### Search for a target maximum gap near the Fermi level among point defects in crystals that contain germanium

We search 10 point defects in crystals that contain germanium for a maximum gap near the Fermi level of 3.26 eV, within 0.10 eV, calculating one candidate at a time with HSE06 in the unnamed plane-wave code. The distance to the site's neighbours of each candidate, known from earlier calculations, is listed below.

```
candidate  crystal structure                      defect  mean distance to neighbours (Å)
Ge2N2O                Cmc2_1                     4.17% P                             2.23
Ge                   diamond  Li-doped, cell of 32 atoms                             2.49
BaGeB2O6                 R-3                    12.5% Al                             1.75
CuIrGeS4                Imma  Si-doped, cell of 28 atoms                             2.32
Na2Ge3P3                C2/m  Ba-doped, cell of 32 atoms                             3.47
GeO2                  P3_121  Li-doped, cell of 27 atoms                             1.88
Si6Ge3Sn                Imm2  Ga-doped, cell of 30 atoms                             2.42
ZnGeP2                 I-42d  Se-doped, cell of 32 atoms                             2.52
CaGe2O5                  P-1                       5% Se                             2.35
Sc2Ge2O7                C2/m  In-doped, cell of 33 atoms                             2.01
```

Among point defects in crystals that contain germanium, a larger distance to the site's neighbours has mostly gone with a smaller maximum gap near the Fermi level in earlier results, and the search uses this as a guide.

We start with Ba-doped Na2Ge3P3, which gives 1.52 eV.

This lies below the target. With its smaller distance to the site's neighbours of 2.52 Å, Se-doped ZnGeP2 is calculated next and gives 1.30 eV.

Against the rule of thumb, the value for Se-doped ZnGeP2 departs from the target. The distance to the site's neighbours is therefore only a partial guide, and the search continues. Being below the target, this calls for a smaller distance to the site's neighbours. In-doped Sc2Ge2O7, at 2.01 Å, gives 3.26 eV.

With a result inside the tolerance, this is the crystal sought, found after three runs.